The strain along [0001] under uniaxial stress that gives CdZnS2 (P3m1) a chosen mean nearest-neighbour distance

At what strain along [0001] under uniaxial stress does CdZnS2 (P3m1) have a mean nearest-neighbour distance of 2.3936 Å, within 0.0009 Å? SevenNet-l3i5+D3(BJ) runs in SevenNet 0.13.0 are used to find out. Runs are possible only at -1, 0, +1 and +2 %.

At 0 %, the first result is 2.3962 Å. Current value: too high. It is known that stretching a crystal usually moves its atoms apart. Accordingly, −1 % comes next and gives 2.3918 Å. The search ends without a match. Between the neighbouring settings −1 % and 0 % the target of 2.3936 Å is crossed, yet both results miss the tolerance. −1 % comes closest, at 2.3918 Å. Linear interpolation puts the target near −0.6 %.